This study searches among 8 crystals that contain selenium for one with a volume per atom of 25.0 Å³, to within 0.2 Å³, calculating candidates one by one with PET-OMAD-S in UPET. The mean atomic mass is already known for each candidate and is listed in the following table.

```
candidate	structure	mean atomic mass (u)
MgZn2Se3	Immm	65.33
MgPbSe2	P4/mmm	97.36
Pb4Te3Se	R-3m	161.32
Zn6Te2SeS3	P3m1	68.55
Mg4TeSeS2	Cmmm	45.99
CdAg2SiSe4	I-42m	84.01
ZrSe2	fluorite	83.06
CuAgHgSiSe4	I-4	89.50
```

The search is guided by a trend seen in earlier results for crystals that contain selenium, where a higher mean atomic mass mostly comes with a larger volume per atom. Starting with ZrSe2, we obtain 22.9 Å³. Since the last result is too low, MgPbSe2 is chosen next for its higher mean atomic mass of 97.36 u. The calculation gives 25.0 Å³. This is the crystal the search was looking for, so no further candidates need to be checked.